### Which of the selenium-doped crystals that contain sulfur reaches a wanted maximum gap near the Fermi level

Here I try to find, out of 10 selenium-doped crystals that contain sulfur, one whose maximum gap near the Fermi level is 0.7 eV within 0.1 eV. Each candidate is calculated separately with r2SCAN+D3(BJ) in the unnamed code. From earlier calculations, I already have the change in volume per atom for every candidate:

```
candidate  crystal structure                      defect  change in volume (%)
HfS2               CdI2 type  Se-doped, cell of 27 atoms                 0.819
ZrHfTiS6                P3m1  Se-doped, cell of 36 atoms                 0.511
As2S3                   C2/m  Se-doped, cell of 30 atoms                 1.458
WMoS4                     Cm  Se-doped, cell of 36 atoms                 0.690
ZnAg2SiS4                 Pc  Se-doped, cell of 32 atoms                 0.879
Mo2SBr2                 Cmcm  Se-doped, cell of 30 atoms                -1.671
InSbTe2S                 R3m  Se-doped, cell of 35 atoms                -0.279
CdCu2SiS4             Pmn2_1  Se-doped, cell of 32 atoms                 1.039
CuCSN                    R3m  Se-doped, cell of 32 atoms                 1.776
Sb2S3                   Pnma  Se-doped, cell of 40 atoms                 0.897
```

Among selenium-doped crystals that contain sulfur, those with a larger change in volume per atom have mostly shown a larger maximum gap near the Fermi level in earlier results. I relied on this when selecting candidates.

The first candidate is Se-doped WMoS4, with a maximum gap near the Fermi level of 1.0 eV. Since the value is above the target, I choose Se-doped ZrHfTiS6, whose change in volume per atom is smaller at 0.511 %. Its result is 0.7 eV. This crystal meets the target of 0.7 eV, which ends the search.